For SiC (wurtzite), the strain along [0001] under uniaxial stress giving a maximum zone-centre phonon frequency without LO shift of 875 cm⁻¹ within 4 cm⁻¹ is located by calculations with PW91 in SIESTA. Calculations are available only at the following settings: -3, -1.5, 0, +1.5 and +3 %.

The search starts at 0 %, with a result of 826 cm⁻¹. The result falls short of the target. To establish the direction, a second run is made at +1.5 %. It gives 802 cm⁻¹.

From a straight line through the two latest runs, the target lies at about -3.1 %. The nearest setting available is -3 %. It gives 873 cm⁻¹. This meets the target within the tolerance. In total, three runs were needed.